The question considered here is at which biaxial strain in the (001) plane the volume per atom of Ag5PS4I2 (Amm2) reaches 23.530 Å³, to within 0.010 Å³. It is answered by calculations with r2SCAN+D3(BJ) in the unnamed code. Only the settings -1, 0, +1 and +2 % are accessible to calculation.

The initial run is made at 0 %. It gives 23.602 Å³. The next run uses -1 % and gives 23.527 Å³. This setting was chosen because the value so far was too high, and stretching a crystal usually gives it more volume.

This result agrees with the target of 23.530 Å³ within the tolerance, and the search ends after two runs. An interpolation between the runs places the exact value of 23.530 Å³ at approximately -0.96 %.